Among 14 crystals that contain calcium, a crystal with a maximum zone-centre phonon frequency without LO shift of 174 cm⁻¹, within 30 cm⁻¹, is sought. Calculations with PBEsol in SIESTA are carried out for one candidate after another.

The mean atomic mass of each candidate is already known and is listed below.

\begin{tabular}{lrr}
\hline
candidate & structure & mean atomic mass (u) \\
\hline
SrCaNCl & R3m & 44 \\
Sr2CaMoO6 & Fm-3m & 41 \\
Ca2TaAlO6 & Fm-3m & 38 \\
Ca2LaTaO6 & C2/m & 50 \\
CaGe2 & CdI2 type & 62 \\
CaLiAs & P-6m2 & 41 \\
CaZn2BiSb & Pmmm & 100 \\
Ca2ZrHfO6 & P4/mmm & 45 \\
Ca3Ag3AsP2 & P-6 & 65 \\
CaLiMg2 & P4/mmm & 24 \\
BaCaAl8 & Cmmm & 39 \\
Ca2CdH6 & I4/mmm & 22 \\
CaLiBi & half-Heusler & 85 \\
CaAuBi & half-Heusler & 149 \\
\hline
\end{tabular}

The choice was guided by earlier results for crystals that contain calcium, in which the maximum zone-centre phonon frequency without LO shift is mostly lower where the mean atomic mass is higher.

CaGe2 is calculated first. A maximum zone-centre phonon frequency without LO shift of 237 cm⁻¹ is obtained. A crystal with a higher mean atomic mass is required, as the last value is too high. Ca3Ag3AsP2, whose mean atomic mass is 65 u, yields 268 cm⁻¹. Against expectation, Ca3Ag3AsP2 gives a value further from the target. The mean atomic mass thus does not account for everything, and further candidates are calculated. A crystal with a higher mean atomic mass is required, as the last value is too high. CaLiBi, whose mean atomic mass is 85 u, yields 254 cm⁻¹. Since the value is too high, a candidate with a higher mean atomic mass is chosen. CaZn2BiSb (100 u) gives 269 cm⁻¹. The result for CaZn2BiSb does not follow the rule of thumb and lies further from the target. Other factors besides the mean atomic mass evidently play a part. The search continues. With the result too high, CaAuBi is taken next, as its mean atomic mass of 149 u is higher. It gives 173 cm⁻¹. The target of 174 cm⁻¹ is matched within the tolerance by this crystal, and the search was closed after five runs.